We look for a crystal with a band gap of 0.697 eV, give or take 0.060 eV, among 14 crystals of space group R3m. The band gap is computed for one candidate after another, with r2SCAN in VASP. For the structures, we relied on a prior relaxation with PBE.

The following table gives the known mean atomic mass of each candidate.

| candidate | mean atomic mass (u) |
|---|---|
| AgRuSO | 64 |
| Ga3InSb3N | 88 |
| MgZn4O5 | 37 |
| Zr2Co2BiSb | 105 |
| Ta3VWC5 | 84 |
| Mg3PbTe2Se2 | 87 |
| Al5AsP4 | 33 |
| GaIn3Sb2As2 | 101 |
| Si9Ge | 33 |
| Al2Ga5As5P2 | 60 |
| Al4In4Sb4AsP3 | 76 |
| Sn4PbTe4S | 122 |
| Al8AsP7 | 32 |
| MgSnSeS | 64 |

For crystals of space group R3m, earlier calculations suggest that the mean atomic mass and the band gap tend to move in opposite directions: a higher mean atomic mass mostly means a smaller band gap. That guides which candidate to try. We start with Si9Ge, which gives a band gap of 0.766 eV. The result is too high, so the next mean atomic mass should be higher. MgZn4O5 has 37 u. It gives 1.372 eV. The result for MgZn4O5 moved away from the target, against the rule of thumb, so the mean atomic mass is clearly not all that counts. We carry on with the search. Being too high, this points towards a higher mean atomic mass. The candidate MgSnSeS, with a mean atomic mass of 64 u, gives 0.730 eV. This is the crystal we were looking for, so the search stops here.